**The change in volume per atom of ZnHgS2 (P3m1) as a function of pressure**

For ZnHgS2 (P3m1), we seek the pressure giving a change in volume per atom of -7.7 %, with a tolerance of 0.3 %, from SevenNet-l3i5+D3(BJ) calculations carried out in SevenNet. Calculations are available only at 2, 4, 6 and 8 GPa.

The calculation at 8 GPa, the starting point, gives -9.5 %.

Starting from an extreme setting, the first run fell short of the target. With one side of the range excluded, 6 GPa was chosen next and gave -7.6 %.

The target of -7.7 % is thus met within the tolerance, and the search stops here.